At which pressure does the lattice parameter c of AlInCu2O4 (P-3m1) come to 11.6695 Å, within 0.0020 Å? We answer this with PBE calculations in VASP 6.6.1. Runs are available at 0, 1.5, 3 and 4.5 GPa and at no other setting.

A first calculation at 3 GPa gives 11.6419 Å.

With the value too low, the study turns to the side that the physics favours, because pressure usually shortens the lattice parameters. It runs 0 GPa and obtains 11.6681 Å. This falls inside the tolerance, and no further run is needed.